**Finding the biaxial strain in the (110) plane that gives Rh (fcc) a target in-plane stress**

Target: an in-plane stress of 10.79 GPa for Rh (fcc), within 1.00 GPa. Setting varied: biaxial strain in the (110) plane. Each run is calculated with r2SCAN in the unnamed plane-wave code. Calculations can be performed at -2, -1, +1 and +2 % only.

The initial run is made at +1 % and gives 5.71 GPa. +2 % is chosen next because the value is too low and more stretching needs more tensile stress. The calculation returns 10.86 GPa. This value is close enough to the target, and the search stops here. Exactly 10.79 GPa would follow at about +1.99 %, by interpolation between the runs.